## Selection from crystals of space group P3m1 that contain phosphorus by effective hole mass

Calculations with PBE+D3 in CP2K were made, one candidate at a time, to find which of 12 crystals of space group P3m1 that contain phosphorus had an effective hole mass of 0.15 mₑ within 0.01 mₑ.

The candidates, with their minimum direct gap from earlier calculations, were as follows.

```
candidate	minimum direct gap (eV)
AlGaInP3	0.84
Ga3AsP2	0.96
B3SbAsP	1.47
Al3SbAsP	0.64
AlGaBP3	1.04
Ga6AsP5	1.13
Al3AsP2	2.40
Ga3As2P	0.53
Al6AsP5	2.33
AlGa2P3	1.82
Ga2BP3	0.89
AlIn2AsP2	0.49
```

Among crystals of space group P3m1 that contain phosphorus, earlier results had shown that the effective hole mass was mostly larger where the minimum direct gap was larger. The candidates were picked with this in mind.

The search began with AlGaBP3, which gave 0.27 mₑ. The result was too high. Next came AlIn2AsP2, with a smaller minimum direct gap of 0.49 eV, which gave 0.13 mₑ. A linear estimate from the last two results pointed to a minimum direct gap of about 0.57 eV. The nearest remaining candidate was Ga3As2P (0.53 eV), which gave 0.09 mₑ. With Ga3As2P, the result moved away from the target despite its minimum direct gap. The rule of thumb did not hold here, and the search went on. Being too low, the result pointed to a larger minimum direct gap. Ga3AsP2 (0.96 eV) was calculated next and gave 0.15 mₑ. The crystal sought had been found, after four runs.